## Picking one of the crystals of space group I-42d by its bulk modulus

Task: among 15 crystals of space group I-42d, locate one whose bulk modulus lies within 5.00 GPa of 175.05 GPa. Each candidate gets its own SevenNet-0 calculation in SevenNet. For each candidate, the mean nearest-neighbour distance is already known from earlier calculations. The table collects these values.

```json
[
  {"candidate": "Ga2GeS", "mean nearest-neighbour distance (Å)": 2.46},
  {"candidate": "CdSiP2", "mean nearest-neighbour distance (Å)": 2.35},
  {"candidate": "LiGaSe2", "mean nearest-neighbour distance (Å)": 2.48},
  {"candidate": "MgGeAs2", "mean nearest-neighbour distance (Å)": 2.51},
  {"candidate": "MgGeN2", "mean nearest-neighbour distance (Å)": 1.94},
  {"candidate": "BeGeN2", "mean nearest-neighbour distance (Å)": 1.80},
  {"candidate": "MgSiN2", "mean nearest-neighbour distance (Å)": 1.85},
  {"candidate": "MnCdS2", "mean nearest-neighbour distance (Å)": 2.47},
  {"candidate": "LiGaS2", "mean nearest-neighbour distance (Å)": 2.34},
  {"candidate": "GaInAs2", "mean nearest-neighbour distance (Å)": 2.55},
  {"candidate": "MgSiP2", "mean nearest-neighbour distance (Å)": 2.34},
  {"candidate": "CdGeP2", "mean nearest-neighbour distance (Å)": 2.42},
  {"candidate": "B2PN", "mean nearest-neighbour distance (Å)": 1.70},
  {"candidate": "MgSiAs2", "mean nearest-neighbour distance (Å)": 2.45},
  {"candidate": "CdSiAs2", "mean nearest-neighbour distance (Å)": 2.47}
]
```

Within crystals of space group I-42d, earlier results show that a larger mean nearest-neighbour distance mostly means a lower bulk modulus. The search relies on this rule for these crystals only.

1. The calculation for MgGeAs2, our first pick, gives 48.77 GPa.
2. We need a higher value and turn to MgSiN2, with a smaller mean nearest-neighbour distance of 1.85 Å. It returns 173.07 GPa.

We stop at MgSiN2, whose value of 173.07 GPa meets the target. The search takes two runs.